# Finding the strain along [010] under uniaxial stress that gives LiNbO3 (C2/m) a target uniaxial stress

The target here is a uniaxial stress of 1.21 GPa for LiNbO3 (C2/m), accepted within 0.20 GPa. Runs at different values of the strain along [010] under uniaxial stress are calculated with PBEsol in Quantum ESPRESSO 7.5 until one meets it. Calculations are possible at -1.6, -0.8, +0.8 and +1.6 %. Settings in between these values are not covered.

The first run, at −1.6 %, gives −2.41 GPa. So far the value is too low. It is known that more stretching needs more tensile stress, and this points to −0.8 % as the next setting. The run there returns −1.25 GPa. The last two results define a straight line that reaches the target at about +0.90 %. Since the closest setting available is +0.8 %, the next run uses it and gives 1.23 GPa. This result is within the tolerance, so the search ends here.